# Setting the biaxial strain in the (10-10) plane for a target mean nearest-neighbour distance in ZnCd5Se3S3 (P3m1)

Which biaxial strain in the (10-10) plane brings the mean nearest-neighbour distance of ZnCd5Se3S3 (P3m1) to 2.507 Å, give or take 0.002 Å? Runs with Stillinger-Weber in LAMMPS settle it. The available runs cover -2.25, -1.5, -0.75 and 0 % and nothing in between.

The search opens at -0.75 %, where the result is 2.511 Å. The value so far is too high. Since stretching a crystal usually moves its atoms apart, the next setting to try is -1.5 %, which gives 2.499 Å. No setting reaches the target of 2.507 Å. It lies between the results for the neighbouring settings -1.5 % and -0.75 %, but neither is within the tolerance. The closer of the two is -0.75 %, with 2.511 Å, and a straight line between the two results meets the target at about -1.00 %.